This memo tracks a search on TaSi2 (P6_222). The share of Ta replaced by Nb is varied until the formation energy is -0.47 eV/atom within 0.01 eV/atom. All runs use PET-OMat-S in UPET. The calculations cover 0, 33.3, 66.7 and 100 %. No other settings are available.

At 66.7 %, the first calculation gives -0.52 eV/atom. The result falls short. A second setting is needed to see the slope. At 100 % we get -0.54 eV/atom.

The last step went the wrong way. Next is 33.3 %, on the other side. It gives -0.49 eV/atom. By a straight line through the last two results, the target lies at about 7 %. Closest setting: 0 %. It gives -0.47 eV/atom. This is within the tolerance. The search ends after four runs.